Searching crystals that contain zirconium for a target Debye temperature

The target is a Debye temperature of 393 K, with a tolerance of 20 K, among 13 crystals that contain zirconium. Each candidate is calculated in turn with PBEsol in VASP 6.6.1.

Each candidate's volume per atom comes from earlier calculations and is shown in the following table.

| candidate | structure | volume per atom (Å³) |
|---|---|---|
| ZrHfTi2N4 | Pmmm | 10.6 |
| Sr2ZrSnO6 | Fm-3m | 13.7 |
| ZrHfTi2N4 | Pmm2 | 10.5 |
| ZrSb | rock salt | 24.1 |
| ZrTaGe2 | P4/mmm | 18.6 |
| ZrRuTe | half-Heusler | 20.3 |
| ZrSnO3 | cubic perovskite | 14.1 |
| ZrSnSe2S2 | P-4 | 29.2 |
| ZrTi2N | Cmmm | 14.7 |
| YZrB4 | Pmmm | 10.9 |
| ZrTiNi2Sn2 | P-4m2 | 17.8 |
| ZrZn2In | P4/mmm | 17.7 |
| ZrPd3 | Cu3Au type | 15.6 |

Earlier results for crystals that contain zirconium show that those with a larger volume per atom mostly have a lower Debye temperature. This guides the choice of candidates.

The first candidate is Sr2ZrSnO6, and its Debye temperature comes out as 549 K. Since the value is above the target, a candidate with a larger volume per atom is chosen: ZrZn2In, at 17.7 Å³. Its result is 363 K. That is too low, so a crystal with a smaller volume per atom comes next: ZrPd3, with 15.6 Å³. It gives 383 K. With this result, the search has found its crystal.